The goal is to find, among 11 crystals of four elements, a crystal whose elastic constant C33 is 102.8 GPa to within 10.0 GPa. The elastic constant C33 was computed with PET-OMat-S in UPET 0.3.1, candidate by candidate.

Here is the volume per atom for each candidate, taken from earlier calculations:

| candidate | structure | volume per atom (Å³) |
|---|---|---|
| Ti4GaBiC2 | P-6m2 | 15.0 |
| MnAl2FePt4 | R-3m | 14.7 |
| NiAg2Au4Pt | P4/mmm | 16.8 |
| TaIrRuGe | P4mm | 15.1 |
| In2Co3Ni3C2 | P-4m2 | 11.4 |
| ZnBe3SeS3 | R3m | 16.6 |
| Hf2FeAgO6 | R3 | 12.4 |
| Cd2Co3Ni3C2 | P-4m2 | 11.4 |
| Y2MgSiS6 | P-6m2 | 23.0 |
| AlGaIrRu | P4mm | 13.8 |
| LaTiBi2O6 | R3 | 15.2 |

For crystals of four elements, earlier results suggest that those with a larger volume per atom mostly have a lower elastic constant C33. That helps narrow down which candidate to try. Starting with ZnBe3SeS3, the calculated elastic constant C33 is 181.4 GPa. Too high. Moving to a larger volume per atom, the next candidate is NiAg2Au4Pt (16.8 Å³), which gives 157.8 GPa. That's above the target. Next is Y2MgSiS6, whose volume per atom is larger at 23.0 Å³, and it gives 64.2 GPa. After three runs, I have to report that the search came up empty. The results and the search rule both point to a volume per atom somewhere between 16.8 Å³ and 23.0 Å³, and there's no untried candidate in that interval. Y2MgSiS6's value of 64.2 GPa was the nearest we got.